We want to find the share of Sn replaced by Ge at which Sn (Ia-3) has a volume per atom of 25.77 Å³, give or take 0.50 Å³. To do so, we run calculations with PBEsol in GPAW 26.7.0. Only the following settings can be computed: 0, 25, 50, 75 and 100 %.

Starting at 0 %, the calculation returns 31.17 Å³. The first run already used a setting at one end of the available range, and its result came out too high. That leaves only settings on one side to try, so the next run uses 25 %. It gives 28.37 Å³. If the result changed in a straight line, the target would lie at about 48 %. The run at 50 %, the nearest available setting, gives 25.77 Å³. With this, the target of 25.77 Å³ is met within the tolerance, and no further runs are needed.